This search looks for the share of Te replaced by S that brings the lattice parameter a of Sb2As2Te5Se (single layer) to 4.01 Å, to within 0.02 Å, using PBEsol in VASP. Runs are available at 0, 20, 60, 80 and 100 % and at no other settings.

The first run, at 0 %, gives 4.07 Å.

The search began at the edge of the range, where the result turned out too high. That narrowed the options to settings on one side only, and the following run, with 20 %, gives 4.01 Å.

This result is close enough to the target of 4.01 Å, and the search stops.